Finding the biaxial strain in the (001) plane at which NiSi (Pnma) reaches a wanted mean nearest-neighbour distance

At which biaxial strain in the (001) plane does the mean nearest-neighbour distance of NiSi (Pnma) reach 2.3098 Å, within 0.0010 Å? We answer this with PBE calculations in the unnamed plane-wave code. Runs can be performed at 0, +1, +2 and +3 %, but not at any intermediate setting.

At 0 %, the first result is 2.2881 Å. Because stretching a crystal usually moves its atoms apart, a value that is too low points toward +2 %. That run gives 2.3034 Å. Fitting a straight line to the last two runs gives about +2.8 %. Running at +3 %, the nearest setting, yields 2.3105 Å. The result falls within the tolerance, and no further runs are needed.